We seek, among 12 crystals of three elements, a crystal with a longitudinal speed of sound of 3.163 km/s to within 0.100 km/s. Each candidate is calculated in turn with PBE, using VASP 6.6.1. Earlier calculations provide the mean nearest-neighbour distance for every candidate, as collected below.

| candidate | structure | mean nearest-neighbour distance (Å) |
|---|---|---|
| Al3InP4 | P-43m | 2.414 |
| ZnCd2S3 | I-4m2 | 2.472 |
| CuIrW2 | Pmm2 | 2.717 |
| AlBAs2 | P3m1 | 2.203 |
| HfZnP2 | R3m | 2.440 |
| Al4InP5 | R3m | 2.395 |
| CdHg4S5 | I-4m2 | 2.590 |
| NaMnO2 | C2/m | 2.045 |
| HgCdSe2 | R3m | 2.696 |
| BeHgS2 | R3m | 2.214 |
| YAl2N3 | P-3m1 | 2.154 |
| HfWC2 | P4/mmm | 2.237 |

Earlier results for crystals of three elements show that those with a larger mean nearest-neighbour distance mostly have a lower longitudinal speed of sound. This guides the choice among the candidates.

1. We begin with AlBAs2, for which the calculation gives 6.209 km/s.
2. Since the result exceeds the target, we turn to a larger mean nearest-neighbour distance and take CdHg4S5, with 2.590 Å, which gives 3.294 km/s.
3. Being too high, this points towards a larger mean nearest-neighbour distance. The candidate HgCdSe2, with a mean nearest-neighbour distance of 2.696 Å, gives 3.121 km/s.

This meets the target 3.163 km/s within the tolerance, and the search among the crystals concludes after three runs.